Let's find which share of Ge replaced by C brings the Young's modulus of Ge (diamond) to 711.8 GPa, within 50.0 GPa. The calculations use PET-OMAD-S in UPET 0.3.1. The set of possible runs is limited to 0, 37.5, 50, 87.5 and 100 %.

We start at 50 % and get 335.4 GPa.

That's too low, but one run doesn't tell us which way to go, so we try 100 % next. It gives 1031.3 GPa.

A straight line through the last two results hits the target at roughly 77 %. The nearest setting to that is 87.5 %, which gives 687.7 GPa.

This is close enough to the target of 711.8 GPa, and we can stop.